Goal: find among 13 crystals of space group Pm one with a degree of spin polarisation near the Fermi level of 29 % within 2 %. Candidates are calculated one after another using PBEsol in SIESTA.

The mean atomic mass is already known for every candidate:

| candidate | mean atomic mass (u) |
|---|---|
| MnNiB2P2 | 32.9 |
| Co2Pd3Pt2Si | 106.9 |
| FeCo2Pd5 | 88.2 |
| Cr3GaFe3Bi | 75.3 |
| Co6NiPd | 64.8 |
| MnCo2Pd5 | 88.1 |
| Co2Pd5Pt | 105.6 |
| MnFe4Co3 | 56.9 |
| MnCdSb2S2 | 79.2 |
| Co6NiRu | 64.2 |
| HfTiCr2N2 | 59.7 |
| V2NiPt3Si2 | 100.2 |
| CoNi3Ag2Sn2 | 86.0 |

For crystals of space group Pm, earlier results link mean atomic mass and degree of spin polarisation near the Fermi level. A higher mean atomic mass mostly means a higher degree of spin polarisation near the Fermi level. The next candidate is chosen on that basis. HfTiCr2N2 is calculated first. It gives 10 %. Too low. So the next pick has a higher mean atomic mass. Cr3GaFe3Bi, with 75.3 u, gives 30 %. This crystal fits. The search is complete after two runs.